## Choice of pressure for a target lattice parameter a of ZrTi3Si4 (Pm)

The lattice parameter a of ZrTi3Si4 (Pm) should reach 5.0065 Å, within 0.0030 Å. The pressure needed for this is found by LDA calculations in VASP. Calculations are available only at 0, 2, 4 and 8 GPa.

Starting at 0 GPa, the result is 5.0255 Å.

The current value is too high, and pressure usually shortens the lattice parameters. The search therefore moves to 2 GPa, which yields 5.0069 Å.

The result meets the target of 5.0065 Å within tolerance, so the search stops here, after two runs.